The aim was to find the strain along [001] under uniaxial stress at which the volume per atom of TiO2 (P4_2/mnm) reached 10.38 Å³, within 0.01 Å³. This was answered with rSCAN calculations in GPAW. Only the settings -1, 0, +1 and +2 % were available for the runs.

The run at 0 % came first and gave 10.41 Å³.
The next setting, -1 %, was chosen on the side indicated by the fact that stretching a crystal usually gives it more volume, as the value so far was too high. It gave 10.37 Å³.
The result fell within the tolerance, and no further runs were needed.
Interpolating between the runs gave about -0.75 % for exactly 10.38 Å³.